Elastic constant C33 across crystals that contain aluminium: search for a target value

This search looks through 17 crystals that contain aluminium for an elastic constant C33 of 175.8 GPa, within 10.0 GPa. I ran MACE-MPA-0 calculations in MACE 0.3.16 for one candidate after another. From earlier calculations I already have the formation energy for every candidate, as shown in the following table.

```
candidate,structure,formation energy (eV/atom)
ScAl2GaN4,P3m1,-1.224
AlIr2Si2,P-3m1,-0.634
TaAlCo6,P-6m2,-0.181
VAl3,I4/mmm,-0.265
BaAlCdSi2,P3m1,-0.147
GaAlAs2,P3m1,-0.420
AlGaIn2Sb4,R3m,-0.124
Al2Ni7Pb2,P-6m2,-0.042
AlIn5As2P4,P3m1,-0.274
LaScAl2O6,P4/mmm,-3.226
AlGa2As2P,P3m1,-0.428
LaEuAl6Ru4,P6/mmm,-0.494
Al2Ga3SbP4,R3m,-0.415
AlGa3In4N8,P-4,-0.324
AlIn4As5,R3m,-0.272
Al5Co,R-3c,-0.112
ScAl5N6,P3m1,-1.427
```

Earlier results for crystals that contain aluminium link the two properties: a higher formation energy mostly means a lower elastic constant C33. I pick the candidate accordingly.

1. Starting candidate: ScAl2GaN4, result 270.7 GPa.
2. The result is above the target. Next came AlGa2As2P, with a higher formation energy of -0.428 eV/atom, which gave 141.1 GPa.
3. The two latest results, joined by a straight line, point to a formation energy of roughly -0.641 eV/atom. I chose AlIr2Si2, whose formation energy of -0.634 eV/atom is closest, and got 283.2 GPa.
4. By a linear estimate from the last two results, the target corresponds to a formation energy near -0.478 eV/atom. The closest candidate left is LaEuAl6Ru4, at -0.494 eV/atom. It gave 176.1 GPa.

This crystal is the one I was looking for.